The question is which of these 11 films with (110) faces that contain palladium has a net spin moment per atom of 2.188 μB, within 0.020 μB. The net spin moment per atom is calculated with PBE in FLEUR, one candidate at a time. All geometries come from an earlier relaxation with PBEsol. The table lists the density of states near the Fermi level for each candidate, as obtained in earlier calculations.

<table>
<tr><th>candidate</th><th>crystal structure</th><th>film</th><th>DOS within 0.2 eV of the Fermi level (states/eV per atom)</th></tr>
<tr><td>Mn2NiPd(110)</td><td>–</td><td>8 Å, Mn at the surface</td><td>0.555</td></tr>
<tr><td>NiPd(110)</td><td>P4/mmm</td><td>11.3 Å</td><td>1.552</td></tr>
<tr><td>Co2Pd(110)</td><td>–</td><td>7 Å, Pd at the surface</td><td>1.061</td></tr>
<tr><td>Co4PdIr(110)</td><td>–</td><td>7 Å, Ir at the surface</td><td>1.241</td></tr>
<tr><td>Co3Pd(110)</td><td>Pmmm</td><td>8.3 Å</td><td>0.975</td></tr>
<tr><td>MnCoNiPd(110)</td><td>Pmm2</td><td>8.5 Å</td><td>0.926</td></tr>
<tr><td>Co4AgPd(110)</td><td>–</td><td>7 Å, Ag at the surface</td><td>0.876</td></tr>
<tr><td>FePd(110)</td><td>P4/mmm</td><td>9.4 Å</td><td>0.870</td></tr>
<tr><td>Fe2PdPt(110)</td><td>Pmmm</td><td>4.3 Å</td><td>0.915</td></tr>
<tr><td>FePdRh2(110)</td><td>–</td><td>8 Å, Fe at the surface</td><td>1.339</td></tr>
<tr><td>Co4CuPd(110)</td><td>–</td><td>7 Å, Cu at the surface</td><td>0.911</td></tr>
</table>

The choice follows a trend seen in earlier results for films with (110) faces that contain palladium: those with a higher density of states near the Fermi level mostly have a smaller net spin moment per atom. The first candidate is Co4AgPd(110), with a net spin moment per atom of 1.236 μB. Since the value falls short, a candidate with a lower density of states near the Fermi level comes next. That is Mn2NiPd(110) (0.555 states/eV per atom), which gives 2.179 μB. With 2.179 μB, Mn2NiPd(110) meets the target, reached in two runs.